Locating the pressure at which ZrNbRu2Si2 (Pm) reaches a set lattice parameter a

We want the pressure at which ZrNbRu2Si2 (Pm) has a lattice parameter a of 6.5333 Å, to within 0.0030 Å. The runs use r2SCAN in VASP. The available settings are 0, 2, 4, 6 and 8 GPa. There are no runs at any other setting.

The first run is at 6 GPa and gives 6.5027 Å.
Current value: too low. The physics says that pressure usually shortens the lattice parameters, so the next setting is 2 GPa, and it yields 6.5351 Å.
This lies within the tolerance of the target, and the search is done.
Exactly 6.5333 Å lies at about 2.22 GPa, interpolated between runs.